For Au2O3 (Fdd2), the pressure giving a density of 11.63 g/cm³ within 0.03 g/cm³ is sought by calculation (PBEsol, VASP 6.6.1). Settings that can be run are limited to 0, 2, 4 and 6 GPa.

Initial setting 0 GPa. Result: 11.19 g/cm³. Current value: too low. Since pressure raises the density, the next setting is 2 GPa. Result: 11.43 g/cm³.

A straight line through the last two runs reaches the target at about 3.7 GPa. Nearest available setting 4 GPa: 11.65 g/cm³. That meets the target 11.63 g/cm³ within tolerance. Search stopped after three runs.